## The defect formation energy of point defects in crystals that contain tin and the choice of a crystal

The search covers 16 point defects in crystals that contain tin, with a defect formation energy of 6.5 eV, within 0.3 eV, as the aim. One candidate at a time is calculated with MACE-MPA-0 in MACE. For each candidate the outward shift of the neighbours is known from earlier calculations and appears in the following table.

| candidate | crystal structure | defect | mean outward shift of neighbours (Å) |
|---|---|---|---|
| Si6Ge5Sn | Cm | Si vacancy (site 3 of 6), cell of 23 atoms | -0.307 |
| FeRu2Sn | Heusler | Ru vacancy, cell of 31 atoms | -0.073 |
| CuSnO2 | Pm | Cu vacancy (site 1 of 3), cell of 23 atoms | 0.165 |
| Zr3Hf4Sn | Pmm2 | Zr vacancy (site 1 of 3), cell of 31 atoms | -0.023 |
| Si5Ge5Sn2 | P3m1 | Ge vacancy (site 5 of 5), cell of 35 atoms | -0.113 |
| SiGeSn2 | R3m | Sn-on-Si antisite, cell of 28 atoms | 0.167 |
| Ge2SnN4 | Imma | N vacancy (next to 3 Ge and 1 Sn), cell of 27 atoms | -0.006 |
| Ge2Sn | P3m1 | Ge-on-Sn antisite (site 3 of 4), cell of 36 atoms | -0.143 |
| Si3Sn2 | R3m | Si vacancy (site 1 of 6), cell of 29 atoms | -0.490 |
| Ge5Sn | P3m1 | Ge vacancy (site 4 of 5), cell of 23 atoms | -0.296 |
| Sc2Ni2SnTe | R3m | Sc vacancy (site 1 of 2), cell of 23 atoms | -0.023 |
| Zr2SnC | P6_3/mmc | C vacancy, cell of 31 atoms | 0.044 |
| HfSn3C4 | P-43m | Sn vacancy, cell of 31 atoms | 0.432 |
| Si4SnC5 | P3m1 | Sn-on-C antisite (site 5 of 5), cell of 30 atoms | 0.460 |
| ZrSnS4 | Imma | Sn-on-S antisite (next to 2 Sn and 1 Zr), cell of 24 atoms | 0.051 |
| HfGe2SnO8 | I-4 | Ge vacancy (site 1 of 2), cell of 23 atoms | 0.208 |

Since earlier results for point defects in crystals that contain tin mostly pair a larger outward shift of the neighbours with a higher defect formation energy, the search is steered accordingly.

1. The calculation for the Sn-on-Si antisite in SiGeSn2, taken first, yields 0.0 eV.
2. The result is too low, which points to a larger outward shift of the neighbours. The next candidate is therefore the Sn-on-C antisite in Si4SnC5, with an outward shift of the neighbours of 0.460 Å, and it gives 6.5 eV.

This is the crystal in question, and no further candidates need be examined.